# Finding the biaxial strain in the plane normal to [001] that gives BP (P4_2/mnm) its target pressure

We want the biaxial strain in the plane normal to [001] at which the pressure of BP (P4_2/mnm) comes to 1.1 GPa, give or take 0.5 GPa. Calculations with PBEsol in the unnamed plane-wave code should tell us. The settings available for runs are -3.82, -3.3, -1.68 and −0.51 %, and only those.

First up is −1.68 %, giving 4.6 GPa.

So far the result is too high. We know that stretching a crystal lowers the pressure in it, so that points to −0.51 % as the next setting. It gives 1.3 GPa.

That result is within the tolerance, which wraps up the search after two runs.